# Reaching a chosen mean nearest-neighbour distance in Cd2AsCl (R-3m) by adjusting the pressure

At which pressure does Cd2AsCl (R-3m) attain a mean nearest-neighbour distance of 2.7633 Å, within 0.0050 Å? PBE calculations in CP2K address this. Within this study, simulations are restricted to 0, 2, 4 and 6 GPa.

The first run, at 0 GPa, gives 2.8519 Å. The value so far is too high. Since pressure usually brings the atoms closer together, the next run uses 4 GPa and gives 2.7866 Å. From a straight line through the two latest results, the target lies near 5.4 GPa. We use 6 GPa, the closest setting, and obtain 2.7615 Å. The result agrees with the target of 2.7633 Å within the tolerance, and the search is complete.